## A search of crystals that contain tungsten for a given formation energy

The target is a formation energy of 2.12 eV/atom, within 0.08 eV/atom. The candidates are 11 crystals that contain tungsten. They are calculated one after the other with PBEsol in VASP.

Below are the candidates with their volume per atom, taken from earlier calculations.

| candidate | volume per atom (Å³) |
|---|---|
| PtWTe2S2 (Cm) | 21.4 |
| HfWCN (R3m) | 10.9 |
| W2SiSnO8 (Imm2) | 10.6 |
| V2Co9W (R3m) | 10.7 |
| W3Mo2Si10 (Fmmm) | 13.3 |
| NbWC (P4/nmm) | 12.9 |
| WMo5 (C2/m) | 15.4 |
| TiAl2WSn2 (Cc) | 19.5 |
| PtRhW6 (P4/mmm) | 15.3 |
| CrW2O9 (P-3m1) | 13.0 |
| Rb3W (Fm-3m) | 40.7 |

The choice is guided by earlier results. For crystals that contain tungsten, a larger volume per atom mostly means a higher formation energy. The first candidate is PtWTe2S2. Its formation energy comes out at -0.32 eV/atom. Below target. We move to a larger volume per atom and calculate Rb3W, at 40.7 Å³. This gives 2.08 eV/atom. Its result lies within the tolerance of the target value, 2.12 eV/atom. This crystal is the one sought.